# Target density within a set of crystals of space group P4/mmm that contain selenium

We look for a crystal among 15 crystals of space group P4/mmm that contain selenium with a density of 2.5 g/cm³, to within 0.3 g/cm³. Each run covers one candidate, with PBEsol in Quantum ESPRESSO. Known mean atomic masses of the candidates:

\begin{tabular}{lr}
\hline
candidate & mean atomic mass (u) \\
\hline
Pb4SeS3 & 125.5 \\
Ba2SeS & 96.4 \\
Mg3ZnSe4 & 56.8 \\
Ca2TeSe & 71.7 \\
MgHgTeSe & 107.9 \\
La2SeS & 97.2 \\
ZnHg3Te3Se & 141.1 \\
Sn2SeS & 87.1 \\
K4TeSe & 60.5 \\
La2ScAlSe6 & 82.4 \\
GaCuSe2 & 72.8 \\
Cd3SnSe4 & 96.5 \\
Ba2SeO & 92.4 \\
Li4SeS & 23.1 \\
CdPtTeSe & 128.5 \\
\hline
\end{tabular}

Among crystals of space group P4/mmm that contain selenium, a higher mean atomic mass has mostly gone with a higher density in earlier results, and the choice follows this.

Sn2SeS comes first and gives 5.8 g/cm³. Too high. We move to a lower mean atomic mass and take Mg3ZnSe4 (56.8 u), which gives 4.8 g/cm³. This is too high, so next is a crystal with a lower mean atomic mass: Li4SeS, with 23.1 u. It gives 2.4 g/cm³. That matches the target of 2.5 g/cm³, so this crystal is the one sought. The search ends after three runs.